Finding a target band gap among crystals of space group C2/m

I am searching 8 crystals of space group C2/m for a band gap of 3.90 eV, within 0.09 eV, calculating one candidate at a time with PBE0 in VASP. Before these runs, the structures were relaxed with PBE.

The mean atomic mass is already known for every candidate and is listed below.

| candidate | mean atomic mass (u) |
|---|---|
| TaPb2BiS6 | 99.7 |
| TaPb2SbS6 | 90.9 |
| AlGaCu2O4 | 36.0 |
| CsRbSc2Se4 | 78.0 |
| Ti3Bi4O12 | 61.7 |
| LiCuO2 | 25.6 |
| TaPb2AsS6 | 86.3 |
| TiGe3O8 | 32.8 |

For crystals of space group C2/m, earlier results suggest that when the mean atomic mass is higher, the band gap is mostly smaller. That guides my next pick. Starting with CsRbSc2Se4, I get a band gap of 3.08 eV. The result is below the target, so I picked Ti3Bi4O12, with a lower mean atomic mass of 61.7 u. Result: 3.93 eV. That matches 3.90 eV within tolerance, so I have my crystal.